My target is a work function of 4.08 eV for Nb2AlC (P6_3/mmc), with a tolerance of 0.01 eV. I vary the thickness of a film with (10-10) faces and calculate each setting with PBEsol in the unnamed plane-wave code. I can only run calculations at the following settings: 5.4, 8, 10.7 and 13.4 Å.

At 13.4 Å I get 4.05 eV. First run: extreme setting, value too low. Remaining settings lie on one side. Run at 10.7 Å gives 4.08 eV. With that, the target of 4.08 eV is met within the tolerance, after two runs in total.